Search among 9 single layers for an ionisation energy of 6.175 eV, tolerance 0.080 eV. Method: MS2 in GPAW, one candidate per run.

Band gap for each candidate, known from earlier calculations:

```
candidate   band gap (eV)
WMoTe4              1.204
SnS                 1.675
PtTe2               0.717
Cr2IBr3Cl2          2.465
Sc2Te2Se            0.963
MoS2                1.706
PtSe2               1.531
PtS2                2.117
ZrS2                1.540
```

Earlier results on single layers are used here. In that group, the ionisation energy is mostly higher where the band gap is larger.

1. We start with PtSe2. Result: 5.817 eV.
2. Too low. Next is a crystal with a larger band gap: MoS2, at 1.706 eV. It gives 6.125 eV.

This is the crystal that was looked for. The search ends after two runs.